The aim was to find the biaxial strain in the (111) plane at which the mean nearest-neighbour distance of ScS (rock salt) reached 2.606 Å, within 0.002 Å. This was determined by calculations with PET-MAD-S 1.6 in UPET. Runs were possible only at the following settings: 0, +1, +2 and +3 %.

The first run, at +1 %, gave 2.616 Å. The current value was too high, and because stretching a crystal usually moves its atoms apart, the search turned to the side this implied. At 0 % the result was 2.606 Å. This met the target of 2.606 Å within the tolerance, and no further runs were made.